# MoSe2 (R3m): density against biaxial strain in the (0001) plane

We look for the biaxial strain in the (0001) plane at which MoSe2 (R3m) has a density of 6.81 g/cm³. A deviation of up to 0.01 g/cm³ is accepted. Each run is a rev-vdW-DF2 calculation with VASP. The list of possible settings is fixed: -0.5, 0, +0.5 and +1 %. Runs at other settings are not possible.

Run 1 is at +1 % and gives 6.78 g/cm³. The search stands at a value that is too low. It is known that stretching a crystal usually lowers its density. Following that, the next setting is +0.5 %. It gives 6.82 g/cm³. That is within the tolerance of the target. The search ends here.